**How to pick, from crystals of space group I4/m, a crystal with a given Debye temperature**

This search asks which of 10 crystals of space group I4/m reaches a Debye temperature of 144 K, with a tolerance of 30 K. The calculations use PET-OMAD-S in UPET 0.3.1 and treat the candidates one by one.

We can draw on earlier calculations here, since they give the volume per atom of every candidate. The table that follows summarizes them.

| candidate | volume per atom (Å³) |
|---|---|
| AgW4 | 15.950 |
| Sc4InN5 | 11.419 |
| Ni4W | 11.284 |
| YAl4N5 | 9.704 |
| Y4HfN5 | 13.530 |
| In2Te5 | 33.163 |
| ScAu4 | 17.170 |
| Ni4Mo | 11.245 |
| ScAg4 | 17.148 |
| Sc4AlN5 | 10.626 |

We can let earlier results guide the search. Among crystals of space group I4/m, those with a larger volume per atom have mostly shown a lower Debye temperature. To get started, we calculate Y4HfN5 and obtain 600 K. This is too high, so we next try a crystal with a larger volume per atom: ScAu4, whose volume per atom is 17.170 Å³. It gives 220 K. Since the result is too high, the next candidate should have a larger volume per atom. In2Te5, at 33.163 Å³, gives 164 K. So this is the crystal we were looking for, with a result close enough to 144 K. The search took three runs.